This report tracks a search among 11 crystals that contain ruthenium for a formation energy of -0.454 eV/atom within 0.040 eV/atom, using MACE-MPA-0 in MACE, one candidate per run.

The mean atomic mass is available for all candidates:

| candidate | structure | mean atomic mass (u) |
|---|---|---|
| AlCuRu2 | Pmn2_1 | 73.2 |
| NiPdRu6Si4 | Pm | 73.7 |
| NiPtRuSi6 | P3m1 | 58.2 |
| Ni3RuSi3Ge | R3 | 54.3 |
| ZrRuSi | half-Heusler | 73.5 |
| Ru3PbO8 | C2/m | 53.2 |
| CoRu2W | P4/mmm | 111.2 |
| Ba2SrRuS6 | R-3 | 65.6 |
| Ti2Al5Ru | P4/mmm | 41.5 |
| NiIrRu2 | P3m1 | 113.3 |
| Ti2Ru2AsP | P-6 | 67.3 |

The choice is guided by earlier results for crystals that contain ruthenium: there, a higher mean atomic mass mostly means a higher formation energy.

Ru3PbO8 comes first and gives -1.101 eV/atom. This is too low, so next is a crystal with a higher mean atomic mass: NiPdRu6Si4, with 73.7 u. It gives -0.417 eV/atom. This crystal fits the target within tolerance, so the search stops here.